Using PBE in VASP, I looked for the thickness of a film with (10-10) faces that brings the density of states near the Fermi level of Nb2C (CdI2 type) to 0.88 states/eV per atom, to within 0.02 states/eV per atom. Keep in mind that we can run it at 5.4, 8.1, 10.8 and 13.6 Å, and at no other setting.

The first setting tried was 5.4 Å, and it gave 1.04 states/eV per atom. Next comes 8.1 Å, with a result of 0.88 states/eV per atom. The reason for this choice is that the first run, at an end of the available settings, gave a value that was too high, which leaves only one side open. That meets the target within the tolerance, so there was no need to go further. In all, the search used two runs.